**Searching crystals of three elements for a wanted minimum direct gap**

The question is which of 14 crystals of three elements has a minimum direct gap of 3.837 eV, within 0.100 eV. The minimum direct gap is calculated with RPBE in SIESTA, one candidate at a time.

Earlier calculations already give the formation energy of every candidate. They are listed below.

| candidate | formation energy (eV/atom) |
|---|---|
| Al5AgS8 (F-43m) | -1.00 |
| Hf2Sn3O10 (R-3m) | -1.98 |
| LaSc3O6 (R3) | -3.37 |
| NbGaC2 (P6_3mc) | 0.25 |
| ScAlN2 (R3m) | -1.45 |
| TiSi2O6 (C2) | -2.72 |
| B2PN (P-4m2) | -0.32 |
| Ta3SbO10 (Pmm2) | -2.22 |
| HfWO5 (Pm) | -2.60 |
| InBiF4 (Cmmm) | -2.19 |
| HfWO5 (Pmn2_1) | -2.52 |
| Mg2GeSe3 (P-3m1) | -0.91 |
| ZrSiO4 (Pmc2_1) | -2.68 |
| ZrHfO4 (P4/nbm) | -3.27 |

Among crystals of three elements, a higher formation energy has mostly gone with a smaller minimum direct gap in earlier results. That guided the choice here.

The search begins with InBiF4, whose minimum direct gap is 1.666 eV.

Below the target. LaSc3O6 has a lower formation energy, -3.37 eV/atom, and gives 4.225 eV.

The linear estimate from the last two results is a formation energy of about -3.19 eV/atom. The closest remaining candidate is ZrHfO4, at -3.27 eV/atom, giving 3.863 eV.

So this crystal is the one that was wanted, and no further candidates need to be checked.